We look for the biaxial strain in the (110) plane at which SiC (zinc blende) has a volume per atom of 10.3 Å³, within 0.1 Å³, and run PBEsol calculations in ABINIT to find it. Runs exist only at the following settings: 0, +1.5, +3 and +4.5 %.

Starting at +1.5 %, the calculation gives 10.6 Å³.

The value so far is too high. Since stretching a crystal usually gives it more volume, the search moves to 0 %, which gives 10.3 Å³.

With this result inside the tolerance, the search is complete.